The task is to find the thickness of a film with (010) faces at which AlBN2 (Pmc2_1) has a mean nearest-neighbour distance of 1.6372 Å. A deviation of 0.0010 Å is allowed. Each run uses PBEsol in GPAW 26.7.0. Settings in between cannot be run. The allowed settings are 5, 10, 15 and 20.1 Å.

We begin with 10 Å. This gives 1.6566 Å. The result is above the target. We do not yet know the direction. A second run at 15 Å gives 1.6570 Å. The result moved away from the target. We therefore try 5 Å, in the other direction. The result is 1.6377 Å. The result agrees with 1.6372 Å within the tolerance. The search ends after three runs.

All runs just described are gathered in the table below. Read it from top to bottom to follow the order of the work.

| thickness (Å) | mean nearest-neighbour distance (Å) |
|---|---|
| 10 | 1.6566 |
| 15 | 1.6570 |
| 5 | 1.6377 |